Finding a crystal with a given band gap among crystals that contain gallium

We seek, among 15 crystals that contain gallium, a crystal with a band gap of 1.0 eV. A deviation of 0.1 eV is accepted. Each candidate is calculated separately with LDA, using SIESTA 5.4.2. Before these calculations, all structures were relaxed with PBE. For every candidate, the mean atomic mass is already known. The table lists it.

| candidate | structure | mean atomic mass (u) |
|---|---|---|
| Al2GaSb2N | Imm2 | 64 |
| CaZrGa2Pb2 | Amm2 | 114 |
| GaNi5Hg4 | P4/m | 117 |
| AlGa3InP5 | R3m | 51 |
| ScAlGa2In4N8 | C2 | 49 |
| GaAlN2 | R3m | 31 |
| Sc2GaPt | Heusler | 89 |
| Ga4InP5 | R3m | 55 |
| GaInO3 | Pna2_1 | 47 |
| ZnGa2O4 | spinel | 38 |
| GaIn4As5 | R3m | 90 |
| AlGa3O6 | R-3 | 33 |
| GaIn4P5 | R3m | 68 |
| Mg2ScGa3O8 | Cm | 31 |
| GaIn4Sb5 | R3m | 114 |

We draw on earlier results for crystals that contain gallium. In these, a higher mean atomic mass usually comes with a smaller band gap. The search is guided accordingly.

We begin with CaZrGa2Pb2. The result is 0.0 eV. The result lies below the target. We therefore turn to a crystal with a lower mean atomic mass: Sc2GaPt, at 89 u. Its value is 0.0 eV. Too low. We move to a lower mean atomic mass and select Al2GaSb2N, with 64 u. There the value is 0.0 eV. The value is too low. A lower mean atomic mass is called for, so ZnGa2O4 comes next (38 u). The result is 2.3 eV. The result lies above the target. We therefore turn to a crystal with a higher mean atomic mass: Ga4InP5, at 55 u. Its value is 0.8 eV. A straight line through the last two results puts the target at a mean atomic mass of about 53 u. Of the remaining candidates, AlGa3InP5 comes nearest, at 51 u. It gives 1.0 eV. The result matches the target of 1.0 eV. This crystal is the one sought.